# A search among crystals that contain oxygen for a given band gap

The goal was to identify which of 12 crystals that contain oxygen has a band gap of 4.253 eV to within 0.100 eV. For this purpose, the band gap was calculated with r2SCAN in VASP 6.6.1, one candidate after another.

For all candidates, the mean atomic mass is available in advance and is summarized below.

| candidate | structure | mean atomic mass (u) |
|---|---|---|
| InCuO | Cmme | 64.79 |
| Ba4Hf2TiNbO12 | I4/mmm | 61.95 |
| Si2GeSnO8 | C2/m | 31.29 |
| AlInO3 | I4/mcm | 37.96 |
| Ga2In2GeO8 | C2/m | 43.82 |
| Li3VO4 | Pnma | 16.97 |
| Ba2SO | Pnnm | 80.68 |
| TlBO3 | R-3c | 52.64 |
| TaNb2BiO10 | Amm2 | 52.55 |
| ScTaO4 | Pc | 48.32 |
| Ca4P2O | I4/mmm | 34.04 |
| Mn3PtO | P-4m2 | 75.18 |

Earlier results for crystals that contain oxygen link a higher mean atomic mass to a smaller band gap in most cases, and this tendency served as a guide in choosing among them.

For the first candidate, Ba4Hf2TiNbO12, we obtain a band gap of 0.000 eV.

As the value lies below the target, the search continued with Li3VO4, which has a lower mean atomic mass of 16.97 u and gives 4.311 eV.

Its value matches the target of 4.253 eV within the tolerance, so this is the crystal that was sought.